Density of SrZrO3 (Pnma) as a function of strain along [010] under uniaxial stress

For SrZrO3 (Pnma), the strain along [010] under uniaxial stress is varied until the density lies within 0.005 g/cm³ of 5.384 g/cm³. The density at each setting is calculated with rigid-ion Morse in LAMMPS. Runs are available only at -1.5, -0.75, 0, +0.75 and +1.5 %.

A first calculation at 0 % yields 5.371 g/cm³. The current value is too low, and stretching a crystal usually lowers its density. This points to −0.75 % as the next setting. It gives 5.394 g/cm³. No setting meets the target. The neighbours −0.75 % and 0 % bracket 5.384 g/cm³ without either falling within the tolerance. −0.75 % comes closest, at 5.394 g/cm³, and linear interpolation places the target near −0.42 %.